For Ba2ZnBi2 (Ibam), the share of Bi replaced by Sb yielding a volume per atom of 37.27 Å³ to within 0.10 Å³ is sought. PBE calculations with VASP are used for this purpose. Only the settings 0, 25, 50, 75 and 100 % were accessible to the calculations.

An initial run at 50 % yields 37.80 Å³.

Since the value is too high and its dependence on the setting is not yet known, a run at 75 % is added, giving 37.28 Å³.

This result is within the tolerance, so the search was concluded.